### Screen of crystals of space group Cmcm that contain oxygen by volume per atom

The target is a volume per atom of 10.6 Å³, with a tolerance of 0.6 Å³, among 11 crystals of space group Cmcm that contain oxygen. Each candidate is calculated in turn with r2SCAN+D3(BJ) in the unnamed code. Below, each candidate is shown with its mean atomic mass, which is available in advance.

```
candidate  mean atomic mass (u)
BaScIO2                    68.2
BaSr2O3                    60.1
MgGeO3                     29.0
BaPIO2                     65.4
BaBiIO2                   101.0
MgSnO3                     38.2
BaInIO2                    82.2
BaBiClO2                   82.8
BaLuIO2                    94.2
SrZnSO                     50.3
BaZnSO                     62.7
```

For crystals of space group Cmcm that contain oxygen, earlier results suggest that the volume per atom is mostly larger where the mean atomic mass is higher. Candidates are chosen with this in mind.

Starting with BaBiClO2, the calculation gives 21.6 Å³. Since the value is above the target, a candidate with a lower mean atomic mass is chosen: MgSnO3, at 38.2 u. Its result is 10.7 Å³. With this result, the search has found its crystal.